The aim of this search is a shear modulus of 22 GPa within 2 GPa among 12 crystals that contain indium. The shear modulus of each candidate was calculated individually with PET-OMAD-S in UPET. Each candidate's formation energy was already available from earlier calculations. I list them here.

```
candidate,structure,formation energy (eV/atom)
In5AsP4,Cm,-0.201
In4SbAs2P,R3m,-0.142
InAgS2,I-42d,-0.431
InAgSn,P3m1,0.024
In3Sb2P,Imm2,-0.096
Sc3Ga2InN6,C2/c,-1.027
In2AuP3,P3m1,-0.003
GaInS3,P6_3/mmc,-0.518
In7As2P5,C2,-0.200
Al2InAsP2,I-4m2,-0.393
In2AuSn2,I4/mmm,-0.052
Sc6InSnB2,Fm-3m,-0.536
```

Earlier results for crystals that contain indium show that those with a higher formation energy mostly have a lower shear modulus. I used this to guide the choice of the next candidate. The first candidate is Al2InAsP2, whose shear modulus comes out as 34 GPa. Since the result exceeds the target, the next candidate has a higher formation energy. I took In5AsP4 (-0.201 eV/atom) and obtained 30 GPa. Because this is too high, I picked In3Sb2P next, with a higher formation energy (-0.096 eV/atom). The calculation yields 21 GPa. The search therefore ends here, with this crystal as the one sought.